Here is the question. Which of these 12 crystals that contain copper has an effective electron mass of 1.19 mₑ, within 0.04 mₑ? We calculate the effective electron mass one candidate at a time, with PBE in GPAW 26.7.0. The atoms were not relaxed in these runs. That step had been done before, with PBEsol.

The table below lists the minimum direct gap for each candidate. These values come from earlier calculations.

\begin{tabular}{lr}
\hline
candidate & minimum direct gap (eV) \\
\hline
Cu4NCl (P-43m) & 1.0 \\
Cu4BrN (P-43m) & 0.9 \\
Cu2AuI3 (P3m1) & 0.6 \\
AlInCu2O4 (C2/m) & 1.2 \\
AlInCu2O4 (P-3m1) & 1.4 \\
CaCu2SnSe4 (I-42m) & 0.4 \\
LiCuBr2 (Pmn2\_1) & 1.5 \\
Y3CuTeSeS3 (P-6) & 1.7 \\
HfZnCu2S4 (I-4) & 1.6 \\
Al3Cu2AgO6 (C2/m) & 2.2 \\
RbTiCuN2 (P-4m2) & 1.2 \\
TaCu3S4 (P-43m) & 2.4 \\
\hline
\end{tabular}

Among crystals that contain copper, earlier results link the two properties. A larger minimum direct gap mostly comes with a larger effective electron mass. That guides the next choice. The search begins with Cu4NCl. Its effective electron mass is 0.54 mₑ. Below target. We go to TaCu3S4, with its larger minimum direct gap of 2.4 eV, and get 1.17 mₑ. That result falls inside the tolerance. The search ends here with this crystal, after two runs.